This entry records the search for the share of S replaced by Se at which the mean nearest-neighbour distance of TaS2 (single layer) reaches 2.5376 Å, within 0.0040 Å. Each run is a PBE calculation performed in SIESTA 5.4.2. Calculations are available only at the following settings: 0, 25, 62.5, 75 and 100 %.

At 75 %, the initial calculation yields 2.5463 Å. As the result exceeds the target and the direction of change is not yet known, a further run follows at 25 %, giving 2.5034 Å. From the last two runs, a linear estimate puts the target at about 65 %. Of the settings available, 62.5 % lies closest, and there the result is 2.5369 Å. The result is within the tolerance, so no further run is needed. In total, three runs were made.